The task is to find the pressure at which InCu2 (P6_3/mmc) has a density of 9.1 g/cm³, within 0.1 g/cm³. Calculations with PBEsol, run in GPAW, provide the answer. The available runs cover 0, 2.5, 5 and 7.5 GPa and nothing in between.

At 7.5 GPa, the first calculation yields 9.6 g/cm³. The value so far is too high. Since pressure raises the density, the next setting to try is 5 GPa, which gives 9.5 g/cm³. The result is closer, but not yet at the target, so we continue to 0 GPa and get 9.1 g/cm³. This lies close enough to the target to end the search.

The following table collects each run described so far, from first to last.

```
pressure (GPa)  density (g/cm³)
7.5                         9.6
5                           9.5
0                           9.1
```